To find the pressure at which the phonon-limited electron mobility at 300 K of Rb2S (antifluorite) is 64 cm²/(V s), within 2 cm²/(V s), I ran a series of calculations with PBEsol in Quantum ESPRESSO. For the mobility, the bands were fitted to HSE06 in VASP, and the electron–phonon couplings come from a GGA in Quantum ESPRESSO. I should add that I can only run the calculations at 2, 4, 6 and 8 GPa and at nothing in between.

At 6 GPa, the first calculation came out at 95 cm²/(V s).

This was above the target, but with only one run I could not tell which direction to take, so I tried 8 GPa next and got 110 cm²/(V s).

A linear estimate from the last two runs gives roughly 1.9 GPa, and since 2 GPa is the nearest available setting, I ran that and obtained 64 cm²/(V s).

Since this lies within the tolerance, the search was complete after three runs.